# Finding the strain along [110] under uniaxial stress that gives GaAs (zinc blende) a target density

Calculations with PBE in GPAW 26.7.0 are used to find the strain along [110] under uniaxial stress at which GaAs (zinc blende) has a density of 4.954 g/cm³, within 0.004 g/cm³. Runs are available only at the following settings: 0, +1, +2 and +3 %.

At 0 %, the first run yields 5.007 g/cm³. The result is too high, and because stretching a crystal usually lowers its density, the search moves to +1 %. This run gives 4.980 g/cm³.

A straight line through the last two runs reaches the target at about +2.0 %. The nearest available setting is +2 %, which gives 4.952 g/cm³. The target of 4.954 g/cm³ is met within the tolerance after three runs.